# Matching a target effective hole mass within crystals of space group R3m

The task is to find, among 10 crystals of space group R3m, one with an effective hole mass of 0.49 mₑ ± 0.02 mₑ. The candidates are calculated one after another with PBEsol in VASP.

The band gap of each candidate is known from earlier calculations and is listed below.

```json
[
  {"candidate": "AlBAs2", "band gap (eV)": 0.3},
  {"candidate": "Al3GaIn3P7", "band gap (eV)": 0.9},
  {"candidate": "ZnAlPS", "band gap (eV)": 2.0},
  {"candidate": "Al4GaAs5", "band gap (eV)": 1.2},
  {"candidate": "LaSbO3", "band gap (eV)": 3.4},
  {"candidate": "LiSbSeO", "band gap (eV)": 1.3},
  {"candidate": "Al4SbAs3", "band gap (eV)": 0.6},
  {"candidate": "Li3VTe3S", "band gap (eV)": 0.7},
  {"candidate": "Al7Sb2As4P", "band gap (eV)": 0.5},
  {"candidate": "Mg4TeSe3", "band gap (eV)": 1.5}
]
```

The choice is guided by a trend seen in earlier results for crystals of space group R3m: where the band gap is larger, the effective hole mass is mostly larger. First, AlBAs2 is calculated, with an effective hole mass of 0.22 mₑ. The value is too low. Moving to a larger band gap, we calculate Al3GaIn3P7, whose band gap is 0.9 eV, and obtain 0.29 mₑ. A candidate with a larger band gap should bring the value up. The next one is Mg4TeSe3, whose band gap is 1.5 eV, and it gives 0.48 mₑ. With a result this close to 0.49 mₑ, this crystal is the one looked for, and the search is complete.